# Reaching a target volume per atom in Mg2Si (antifluorite) by varying the strain along [001] under uniaxial stress

The task is to find the strain along [001] under uniaxial stress that brings the volume per atom of Mg2Si (antifluorite) to 21.78 Å³, within 0.04 Å³. Each run is a WC calculation in SIESTA. Only the settings -3, -1.5, 0, +1.5 and +3 % are open to us.

The search starts at 0 %, which gives 21.53 Å³. So far the value is too low. We know that stretching a crystal usually gives it more volume. The search therefore moves to +3 %. The result is 21.97 Å³.

By a linear estimate, the target lies at about +1.7 %. The nearest setting available is +1.5 %, which yields 21.75 Å³. This falls within the tolerance. No further runs are needed.